Among 14 crystals that contain vanadium, the one with a band gap on the k-point mesh of 0.9 eV, within 0.1 eV, was sought. The band gap on the k-point mesh was calculated for one candidate at a time with PBE+U in VASP 6.6.1. Zero stands for any gap under 0.1 eV.

Earlier calculations have provided the formation energy for each candidate. These values are given below.

```
candidate    structure  formation energy (eV/atom)
VMnAgO5         Pmn2_1                       −1.66
BaV2Be2O8        P-3m1                       −2.83
Ca2V2PbO8          R3m                       −2.65
V2Ni2AgO8       P2_1/c                       −1.70
Li3V4FeO12          C2                       −2.34
K5VO5             C2/c                       −1.92
Cs2RbVO3        P2_1/c                       −1.83
Ba2TiVO6          C2/c                       −3.21
V2Mn3In3O14       P31m                       −1.82
Eu2GdVC7          Cmcm                        0.17
VP3O9               Cc                       −2.66
Ba3VF10           Cmcm                       −3.78
Ba2VOF6             Cc                       −3.72
V2MnO6            C2/c                       −2.33
```

For crystals that contain vanadium, earlier results indicate that the band gap on the k-point mesh is mostly smaller where the formation energy is higher. This was taken into account when the candidates were chosen.

For Eu2GdVC7, the first candidate, the calculation gave 0.0 eV. Too low a result led to the choice of a crystal with a lower formation energy, namely VMnAgO5 (−1.66 eV/atom), which yielded 0.0 eV. A crystal with a lower formation energy was needed after this low value, and Li3V4FeO12, at −2.34 eV/atom, was calculated, giving 1.7 eV. By a linear estimate from the two latest results, the target corresponds to a formation energy of about −2.02 eV/atom. The closest remaining candidate, K5VO5 at −1.92 eV/atom, yielded 2.6 eV. The calculation for K5VO5 contradicted the rule of thumb by moving away from the target. Other factors besides the formation energy are therefore involved, and the search was continued. A crystal with a higher formation energy was needed after this high value, and V2Ni2AgO8, at −1.70 eV/atom, was calculated, giving 0.2 eV. This result is too low, so a candidate with a lower formation energy was taken next: Cs2RbVO3, with a formation energy of −1.83 eV/atom. It gave 0.9 eV. This crystal is thus the one that was looked for, and no further candidates were calculated.